The longitudinal speed of sound is to be calculated with PET-OMAD-S in UPET 0.3.1, one crystal at a time, until one of 12 crystals that contain gold is found with a value of 3.220 km/s, within 0.040 km/s. Earlier calculations give the volume per atom for every candidate, as the following table shows.

\begin{tabular}{lrr}
\hline
candidate & structure & volume per atom (Å³) \\
\hline
CsAu4Se3 & P4/mmm & 23.83 \\
La2Al2Au6SiSn & C2/m & 19.93 \\
InAgAu2 & P3m1 & 18.18 \\
Y5AuTe4 & I4/m & 27.48 \\
Cu6AuPt & Fm-3m & 12.52 \\
AuPdSn8 & C222 & 24.13 \\
Mg4AgAu3Sb4 & P-43m & 22.46 \\
InCu2Au & P-3m1 & 15.70 \\
CuAu3Sn2 & Immm & 18.77 \\
Na2AuSn & F-43m & 20.80 \\
Au3Pd2Ir & C2/m & 15.57 \\
Hf2Au & I4/mmm & 19.84 \\
\hline
\end{tabular}

Earlier results for crystals that contain gold show that those with a larger volume per atom mostly have a lower longitudinal speed of sound. This guides the choice of the next candidate.

Starting with Na2AuSn, the calculated longitudinal speed of sound is 3.015 km/s.

The value is too low. We move to a smaller volume per atom and take CuAu3Sn2 (18.77 Å³), which gives 3.208 km/s.

The search stops at CuAu3Sn2, whose value of 3.208 km/s is close enough to 3.220 km/s. It took two runs.